Locating the share of Ir replaced by Ag at which YIr (CsCl type) reaches a set density of states near the Fermi level

The aim is to find the share of Ir replaced by Ag at which YIr (CsCl type) has a density of states near the Fermi level of 0.46 states/eV per atom, to within 0.02 states/eV per atom. Calculations use PBEsol in VASP. We can run the calculation at 0, 33.3, 66.7 and 100 %, but not at any other setting.

We start at 100 % and obtain 0.81 states/eV per atom.

Run one was made at the edge of the available settings. Its value was too high, which leaves settings on one side only. Setting 33.3 % comes next and gives 0.46 states/eV per atom.

With this, the target is met and the search is complete.